Objective: one of 13 crystals that contain gallium with a density of 7.338 g/cm³, to within 0.500 g/cm³. Method: PBE in the unnamed plane-wave code, one candidate per run.

The following table lists the known mean atomic mass of each candidate.

| candidate | structure | mean atomic mass (u) |
|---|---|---|
| Rb2MgGaC6N6 | Fm-3m | 26.32 |
| GaO4 | I4/mmm | 26.74 |
| Ga3O4 | R-3m | 39.02 |
| Ta2Ga | P6/mmm | 143.87 |
| Ga2SiS | Cmmm | 49.90 |
| GaIn2P3 | P-3m1 | 65.38 |
| GaGeTe | P4/mmm | 89.98 |
| Ga3Bi2N3 | P4/mmm | 83.64 |
| GaH6 | P-62m | 10.82 |
| GaCu6Si | P1 | 59.89 |
| Ta3Ga | Cu3Au type | 153.14 |
| Ga2Se | R-3m | 72.81 |
| HfGa2As2 | P-3m1 | 93.56 |

For crystals that contain gallium, a higher density is mostly found together with a higher mean atomic mass, according to earlier results. Candidates are chosen accordingly. Starting with GaIn2P3, the density is 5.467 g/cm³. The last value lies below the target. Moving to a higher mean atomic mass, GaGeTe (89.98 u) is calculated, and 5.601 g/cm³ is obtained. The value falls short of the target. HfGa2As2, whose mean atomic mass is higher at 93.56 u, is calculated next. It gives 7.053 g/cm³. The crystal therefore matches the target of 7.338 g/cm³ within tolerance, after three runs.